Which of the crystals of three elements has the wanted mean nearest-neighbour distance

Among 9 crystals of three elements, which one has a mean nearest-neighbour distance of 2.73 Å, within 0.03 Å? SevenNet-l3i5 calculations in SevenNet are run for one candidate at a time.

For every candidate, the mean atomic mass is already known. It is listed below.

| candidate | mean atomic mass (u) |
|---|---|
| AlCuSe2 (I-42d) | 62.1 |
| ZrTi3Si4 (Pmmm) | 43.4 |
| ScTaGe4 (F222) | 86.1 |
| AlBP2 (P3m1) | 24.9 |
| Na2SiO3 (Cmc2_1) | 20.3 |
| TaAl2Ni (I-4m2) | 73.4 |
| Cr4Se3S3 (R3) | 54.1 |
| Si2Ge3Sn (Imm2) | 65.5 |
| Sr4P2O (I4/mmm) | 61.2 |

Earlier results for crystals of three elements show that a higher mean atomic mass mostly goes with a larger mean nearest-neighbour distance. This guides the choice.

Na2SiO3 is calculated first. It gives 1.86 Å. Below the target. A higher mean atomic mass is needed, so ScTaGe4 comes next, with 86.1 u. Its result is 2.73 Å. This is the one that was looked for, with the target of 2.73 Å met.